The aim is to identify, from 8 crystals of space group P6/mmm, a crystal whose Fermi velocity equals 4.55 ×10⁵ m/s with a tolerance of 0.10 ×10⁵ m/s. Candidates are calculated one after another with PW91 in Quantum ESPRESSO. Earlier calculations provide the volume per atom for every candidate, as summarised in the following table.

| candidate | volume per atom (Å³) |
|---|---|
| BaC2 | 12.7 |
| LaPd2 | 22.9 |
| LaCu2 | 20.8 |
| LaRu2 | 22.9 |
| TaB2 | 9.2 |
| LaGa2 | 24.1 |
| BaSi2 | 25.5 |
| BaSb2 | 36.8 |

For crystals of space group P6/mmm, earlier data suggest that the Fermi velocity is mostly lower where the volume per atom is larger, which is used to direct the search. The search starts with BaC2, yielding 7.80 ×10⁵ m/s. Since the result lies above the target, the next candidate should have a larger volume per atom. The choice is BaSi2 (25.5 Å³), giving 5.34 ×10⁵ m/s. With the value too high, a larger volume per atom is sought, and BaSb2 (36.8 Å³) is selected. It returns 4.57 ×10⁵ m/s. As this matches the target within the tolerance, the crystal sought has been found and the search terminates.